**Search over biaxial strain in the (0001) plane for a given strain normal to the plane of Nb4VN5 (P-6m2)**

The question is which biaxial strain in the (0001) plane brings the strain normal to the plane of Nb4VN5 (P-6m2) to 0.8 %, with a tolerance of 0.1 %. It is answered with PBEsol calculations in VASP 6.6.1. Results can be obtained for -2, -1, +1 and +2 %, and for no setting in between or beyond.

A first run at +2 % yields -0.7 %. The last result is too low. Given that a crystal that is stretched in a plane usually gets thinner across it, the search moves to -1 %. This setting yields 0.4 %.

The linear estimate from the last two runs is about -2.1 %. The closest setting that can be run is -2 %, and it gives 0.8 %. The result lies close enough to the target of 0.8 %, so no further run is needed.